For Si3Ge3N8 (R3), we search for the biaxial strain in the (0001) plane at which the minimum direct gap equals 3.42 eV within 0.03 eV. All runs use LDA in GPAW. Runs are possible at -1.6, -0.8, 0, +0.8 and +1.6 %, and at no other setting.

A first run at 0 % returns 3.28 eV.

Since the value is too low and the direction unknown, we add a run at +1.6 %. It returns 2.90 eV.

A straight line through the last two runs reaches the target at about −0.59 %. The nearest available setting, −0.8 %, gives 3.40 eV.

With this run the target 3.42 eV is met within the tolerance. The search is complete after three runs.